The aim is to find the biaxial strain in the (001) plane at which NaPd3 (I4/mmm) has a density of 9.109 g/cm³, to within 0.008 g/cm³. Each run uses PBEsol in VASP. Results can be obtained at 0, +1, +2 and +3 %, but not at intermediate settings.

The first run, at +1 %, gives 9.202 g/cm³. So far the result is too high. It is known that stretching a crystal usually lowers its density. The search therefore moves to +2 %, which gives 9.152 g/cm³. By a linear estimate from the two most recent runs, the target lies at about +2.9 %. At +3 %, the nearest available setting, the result is 9.109 g/cm³. The target was 9.109 g/cm³. This result is within the tolerance, so no further run is needed.